## Picking a crystal by its formation energy among crystals of space group I-42m

Out of 12 crystals of space group I-42m, we want the one with a formation energy of -0.15 eV/atom, give or take 0.03 eV/atom. Each candidate gets its own PET-OMat-S+D3(BJ) run in UPET. Earlier calculations gave the mean nearest-neighbour distance for every candidate. The table lists them.

| candidate | mean nearest-neighbour distance (Å) |
|---|---|
| Li2CdSnS4 | 2.4050 |
| Al3InP4 | 2.3806 |
| MgCu2GeTe4 | 2.5908 |
| Ga2CdSnAs4 | 2.5209 |
| CdAu2SnS4 | 2.4737 |
| ScCd2CuS4 | 2.3803 |
| Al3InSb4 | 2.6834 |
| CdCu2SnS4 | 2.3390 |
| Cu2ZnSnS4 | 2.3054 |
| CdAg2SnS4 | 2.4675 |
| Ga2CdGeAs4 | 2.4763 |
| ZnCu2GeTe4 | 2.5638 |

For crystals of space group I-42m, a larger mean nearest-neighbour distance mostly goes with a higher formation energy. That is what earlier results show. So it guides our choice.

We start with Cu2ZnSnS4. Its formation energy comes out at -0.53 eV/atom.

That's below the target. We go for a larger mean nearest-neighbour distance: CdAg2SnS4, with 2.4675 Å. Result: -0.40 eV/atom.

The value is too low, so we move to a larger mean nearest-neighbour distance. We take ZnCu2GeTe4 (2.5638 Å) and get -0.11 eV/atom.

The straight line through the last two results hits the target near 2.5505 Å in mean nearest-neighbour distance. Of the crystals left, Ga2CdSnAs4 is nearest, with 2.5209 Å. It comes out at -0.15 eV/atom.

That is close enough to -0.15 eV/atom. We are done after four runs.